Reaching a set electronic permittivity in BiBrO (P4/nmm) by varying the share of Br replaced by Cl

I looked for the share of Br replaced by Cl at which the electronic permittivity of BiBrO (P4/nmm) hits 6.596 (tolerance 0.030), using PBE+D3(BJ) in VASP 6.6.1. Runs are only available at 0, 25, 50, 75 and 100 %.

I started at 100 % and got 6.149. 50 % comes next, because the first run sat at the limit of the settings and fell short, leaving only one side. It gives 6.432. The last two runs, joined by a straight line, put the target near 21 %. The closest available, 25 %, gives 6.580. This is within the tolerance, and the search is done.